Here we search for the strain along [1-100] under uniaxial stress that brings the minimum direct gap of AlGa5P6 (P3m1) to 1.253 eV, to within 0.002 eV. Each trial is a calculation with LDA in GPAW 26.7.0. The structures used here were not relaxed with the same method but had been relaxed beforehand with PBE. Only -1, -0.5, 0, +0.5 and +1 % are available as settings for the runs, and any answer must be chosen from among them.

We begin with a first run at 0 %, which gives 1.245 eV.

The value falls short of the target, but we need a second point to see the trend. At +1 % we obtain 1.144 eV.

Moving that way took us further from the target, so we try −1 % on the other side instead and get 1.258 eV.

One of the runs at −1 % and 0 % is above the target and the other below, so we choose −0.5 % in between. The result is 1.253 eV.

The result lies within the tolerance, which means the search is finished. Reaching 1.253 eV took four runs.